This entry records a search over pressure for Al2O3 (R-3c). The target is a mean nearest-neighbour distance of 1.8478 Å, within 0.0008 Å, and each run is a PET-OMAD-S calculation in UPET. The available runs cover 0, 1.5, 3, 4.5 and 6 GPa and nothing in between.

Starting at 0 GPa, I obtain 1.8625 Å. At this point the value was too high, and it is known that pressure usually brings the atoms closer together. Following that, I tried 1.5 GPa, which gave 1.8585 Å. From a straight line through the last two runs I expect the target near 5.5 GPa, so I go to 6 GPa, the closest available. The result is 1.8473 Å. This result meets the target within the tolerance, and three runs were enough.